Calculations with PBEsol in GPAW were run to find the strain along [110] under uniaxial stress that brings the Fermi velocity of ZrVN2 (P4/mmm) to 4.07 ×10⁵ m/s, within 0.01 ×10⁵ m/s. Only the following settings are available for the runs: 0, +0.75, +1.5 and +2.25 %.

A first run at 0 % results in 4.22 ×10⁵ m/s. A value that is too high, from a first run at an extreme setting, leaves settings on one side only. Next in line was +0.75 %, which gave 4.16 ×10⁵ m/s.

Since the last step did not go far enough, +1.5 % is tried next, giving 4.11 ×10⁵ m/s. A straight line through the last two runs reaches the target at about +2.10 %. The nearest available setting is +2.25 %, which gives 4.07 ×10⁵ m/s. That is close enough to 4.07 ×10⁵ m/s, so the search stops after four runs.